For AlB7N8 (Pmm2), the band gap depends on pressure. Which value gives 2.47 eV, within 0.02 eV? r2SCAN+D3(BJ) calculations in VASP decide. The geometry was not relaxed here. That step used PBE+D3(BJ) beforehand. Each run must use one of the listed settings. These are 0, 1, 2 and 3 GPa.

Run one is at 0 GPa. It yields 2.64 eV. Because the first run sat at the end of the range and came out too high, only one side can be searched. 2 GPa is tried next. It yields 2.33 eV. Draw a straight line through the last two results. It hits the target at about 1.1 GPa. We run the nearest setting, 1 GPa, and get 2.47 eV. That is close enough to 2.47 eV. The search stops after three runs.